## Crystals that contain gallium screened by band gap

The aim was to find which of 11 crystals that contain gallium had a band gap of 2.0 eV, within 0.1 eV. The band gap was calculated for one candidate at a time with PBE0@PBE in GPAW 26.7.0. The crystal structures had been relaxed with PBE before these calculations. The mean atomic mass of every candidate was already known and is listed below.

| candidate | structure | mean atomic mass (u) |
|---|---|---|
| AlGa3B2P6 | Cm | 37.0 |
| GaAgTe2 | I-42d | 108.2 |
| YAl4GaN6 | Cm | 29.2 |
| GaAlP2 | R3m | 39.7 |
| Al3GaIn2Sb6 | Cm | 92.6 |
| Y2GaInN4 | P-42m | 52.3 |
| Al2GaAs2P | I-4m2 | 50.8 |
| Al3Ga2BP6 | P3m1 | 34.8 |
| GaPb3PO7 | P6_3mc | 69.5 |
| Ga2O3 | R-3 | 37.5 |
| AlGa2InAs2P2 | Pm | 61.6 |

For crystals that contain gallium, earlier results indicated that the band gap is mostly smaller where the mean atomic mass is higher. This was used to pick candidates.

1. The search began with Al2GaAs2P, whose band gap came out as 2.7 eV.
2. This was too high, so a crystal with a higher mean atomic mass came next: AlGa2InAs2P2, with a mean atomic mass of 61.6 u. It gave 2.0 eV.

The value was within the tolerance, so this crystal was taken as the result of the search.